# Screening crystals of space group Pnma for a target band gap

This memo covers a search through 10 crystals of space group Pnma for a band gap of 1.061 eV, with a tolerance of 0.100 eV. I run LAK calculations in VASP on one candidate at a time. I did not relax the structures in this step. They had been relaxed with PBEsol beforehand.

Known values of the mean atomic mass for all candidates:

| candidate | mean atomic mass (u) |
|---|---|
| CdSnO3 | 55.82 |
| In2O3 | 55.53 |
| BaH2 | 46.45 |
| SrH2 | 29.88 |
| CaH2 | 14.03 |
| Ta2N3 | 80.78 |
| PdGe | 89.53 |
| MnSe2 | 70.96 |
| LiFePO4 | 22.54 |
| HfMoSi | 100.84 |

Earlier results for crystals of space group Pnma show that those with a higher mean atomic mass mostly have a smaller band gap. This relation guides the choice among the candidates.

1. I began with SrH2. Its band gap comes out as 3.780 eV.
2. Since the result is above the target, I picked a crystal with a higher mean atomic mass: Ta2N3, at 80.78 u. It gives 0.000 eV.
3. Linear estimate from the last two results: a mean atomic mass of about 66.49 u. Nearest remaining candidate: MnSe2, with 70.96 u. Result: 0.000 eV.
4. The value lies below the target, which points to a lower mean atomic mass. The next candidate is In2O3, with 55.53 u, and it yields 1.131 eV.

This crystal meets the criterion, so I stopped after four runs.